Here the goal is a substitution energy of −0.9 eV, to within 0.1 eV, and the candidates are 12 sulfur-doped crystals. Using PBE in VASP, we calculate them one at a time.

The distance to the site's neighbours of every candidate is known from previous calculations. Here they are:

```
candidate,crystal structure,defect,mean distance to neighbours (Å)
ZrHf2C3,Immm,"S-doped, cell of 30 atoms",2.497
Bi2Sb4Te3Se6,–,"S-doped, sheet, cell of 30 atoms",2.693
HfTi3CN3,P4/mmm,"S-doped, cell of 32 atoms",2.411
HfC,rock salt,"S-doped, cell of 54 atoms",2.473
Hf2CN,R-3m,"S-doped, cell of 28 atoms",2.476
Si3N4,I-43d,"S-doped, cell of 28 atoms",2.153
Al3InAs2P2,Pm,"S-doped, +2.4% biaxial strain in the (001) plane, cell of 32 atoms",2.559
CaMgAsBr,Pmm2,"S-doped, cell of 32 atoms",2.626
BaSiN2,Cmce,"S-doped, cell of 32 atoms",2.228
Mg2PCl,R3m,"S-doped, +1.2% biaxial strain in the (0001) plane, cell of 28 atoms",2.502
MgCdTe2,P-4m2,"S-doped, cell of 32 atoms",2.573
Ta2AlMoN2,P4mm,"S-doped, cell of 24 atoms",2.438
```

Among sulfur-doped crystals, a larger distance to the site's neighbours has mostly gone together with a lower substitution energy in earlier results. That helps decide which candidate to try.

S-doped HfTi3CN3 goes first, and its substitution energy comes out at 1.3 eV.

The result is above the target, so we turn to a crystal with a larger distance to the site's neighbours, namely S-doped CaMgAsBr (2.626 Å), which gives −0.9 eV.

This crystal fits the target of −0.9 eV, and the search ends here.